The question is at which share of As replaced by P the band gap of Al4Ga2Sb3As3 (Pm) reaches 1.138 eV, within 0.001 eV. This is answered by calculations with HSE06 in VASP. The crystal structures had been relaxed beforehand with PBEsol, a different method from the one used here. Only a fixed set of settings can be used for the runs, namely 0, 33.3, 66.7 and 100 %.

At 33.3 %, a value of 1.148 eV is obtained. Too high a value is obtained. To find the direction, a further run was made at 0 %, with a result of 1.245 eV. Since the last step went the wrong way, 66.7 % was used next and gives 1.137 eV. With this, the tolerance is satisfied and the search was stopped.